This page tracks a search: what biaxial strain in the (0001) plane brings the Fermi velocity of PtSn (NiAs type) to 9.64 ×10⁵ m/s, to within 0.05 ×10⁵ m/s? The calculations use PBEsol in VASP. The workflow accepts only -3.6, -2.4, -1.2 and 0 % as settings, so the answer has to come from this list.

The first run, at -3.6 %, gives 8.17 ×10⁵ m/s. Our first run sits at an extreme setting, and its value comes out too low. Only settings on one side remain, so we try -2.4 % next, which gives 9.10 ×10⁵ m/s. A straight line through the last two points meets the target at roughly -1.7 %. At -1.2 %, the nearest setting, we get 9.54 ×10⁵ m/s.

The direction is right but the step falls short. A run at 0 % gives 9.67 ×10⁵ m/s. With 9.67 ×10⁵ m/s at 0 %, the search ends after four runs. To hit 9.64 ×10⁵ m/s exactly, interpolation between the runs points to about -0.28 %.